At which pressure does the density of In2AsP (P-4m2) come to 5.194 g/cm³, within 0.020 g/cm³? Runs with TPSS in VASP were made to find out. No runs were possible between or beyond the listed settings, which were 0, 1, 2 and 4 GPa.

At 0 GPa, the first run gave 5.020 g/cm³. So far the value had been too low. It is known that pressure raises the density. On that basis 2 GPa was chosen next, and it gave 5.189 g/cm³. The value lay within the tolerance, which ended the search.